The aim was to find the biaxial strain in the (100) plane at which the band gap of LiPSe2 (Cc) reached 1.625 eV within 0.040 eV. This was determined from HSE06@PBE calculations in GPAW. Structural relaxation had been carried out beforehand with PBE, and those structures were used without change. The grid of settings comprised 0, +0.8, +1.6 and +2.4 % only.

A first calculation was made at 0 % and gave 1.462 eV. The starting run was made at the end of the available range, and its value was too low. Only settings on one side were left, and +1.6 % was tried next. It gave 1.753 eV.

The straight line through the previous two runs crossed the target at about +0.90 %. At +0.8 %, the setting nearest to this, the value was 1.544 eV. The search ended without a suitable setting. The results for the neighbouring settings +0.8 % and +1.6 % bracketed the target of 1.625 eV, yet both lay outside the tolerance. Of the two, +0.8 % came closest, giving 1.544 eV, and a straight line between them reached the target at roughly +1.11 %.